The question considered here is which of 9 cadmium-doped crystals reaches a substitution energy of −0.692 eV to within 0.070 eV. Calculations in GPAW with r2SCAN address it, candidate by candidate.

For each candidate, the change in volume per atom has been determined in previous calculations, as summarised in the table below.

| candidate | crystal structure | defect | change in volume (%) |
|---|---|---|---|
| Hg3Te2S | P3m1 | Cd-doped, cell of 24 atoms | −0.16 |
| AlGa2As3 | P6_3mc | Cd-doped, cell of 36 atoms | 1.01 |
| Al5As4P | R3m | Cd-doped, cell of 30 atoms | 1.23 |
| TiAlCu2 | Heusler | Cd-doped, cell of 32 atoms | 1.02 |
| Al3As2P | Imm2 | Cd-doped, cell of 30 atoms | 1.30 |
| Li8AlGa3Rh4 | P-43m | Cd-doped, cell of 32 atoms | 1.98 |
| LiGaTe2 | I-42d | Cd-doped, cell of 40 atoms | 0.69 |
| MgCuSn | half-Heusler | Cd-doped, cell of 24 atoms | 0.49 |
| CsAl3 | I-4m2 | Cd-doped, cell of 24 atoms | 0.95 |

As earlier results for cadmium-doped crystals show, those with a larger change in volume per atom mostly have a higher substitution energy as well, and this relationship informs the order in which candidates are examined. The calculation for Cd-doped Li8AlGa3Rh4, taken first, gives 1.039 eV. To lower the result, a candidate with a smaller change in volume per atom is selected, namely Cd-doped LiGaTe2 (0.69 %). It yields 0.989 eV. Since the result exceeds the target, the next candidate is chosen with a smaller change in volume per atom. This is Cd-doped Hg3Te2S, with a change in volume per atom of −0.16 %, and its calculation yields −0.660 eV. As this value is within the tolerance of the target, the search is concluded, and this crystal is the one sought.